Task: find which of 10 crystals of space group I-4m2 had a minimum direct gap of 2.574 eV, within 0.100 eV. The minimum direct gap was calculated with HSE06@PBE in GPAW 26.7.0, one candidate at a time. The crystal structures had been relaxed with r2SCAN before these calculations.

Before the runs, the mean atomic mass of all candidates was available, as follows.

| candidate | mean atomic mass (u) |
|---|---|
| SiGe5 | 65.21 |
| AlGa2P3 | 43.23 |
| MgZn2O3 | 33.84 |
| YTaO4 | 55.64 |
| AlIn2Sb3 | 103.65 |
| SiGe2 | 57.78 |
| ZrBN2Cl | 33.10 |
| Al3SbAs2 | 58.76 |
| CaMgNCl | 28.46 |
| Cd3Se2S | 87.87 |

For crystals of space group I-4m2, earlier results showed mean atomic mass and minimum direct gap moving in opposite directions: where the mean atomic mass was higher, the minimum direct gap was mostly smaller. The candidates were chosen accordingly. A first calculation on SiGe2 gave a minimum direct gap of 1.045 eV. Below target, so the search went to ZrBN2Cl, whose mean atomic mass of 33.10 u is lower. Result: 4.324 eV. From a straight line through the last two points, the target lay at a mean atomic mass of about 46.27 u. AlGa2P3, at 43.23 u, was the closest match left, and it gave 2.517 eV. Its result lay within the tolerance, so this was the crystal looked for. The search ended after three runs.